# The biaxial strain in the (100) plane at which ZrNb2N3 (Immm) reaches a target density

I looked for the biaxial strain in the (100) plane at which the density of ZrNb2N3 (Immm) reaches 7.741 g/cm³, within 0.020 g/cm³, by calculating it with PBE in VASP. Only -2.4, -1.2, 0, +1.2 and +2.4 % can be used as settings.

Starting at 0 %, I obtain 7.851 g/cm³. I found the value to be too high. As stretching a crystal usually lowers its density, the next setting to try was +2.4 %, and it gave 7.607 g/cm³. Drawing a straight line through the two most recent results puts the target at roughly +1.1 %. The nearest setting I can use is +1.2 %. It gives 7.729 g/cm³. This falls within the tolerance, which ends the search after three runs.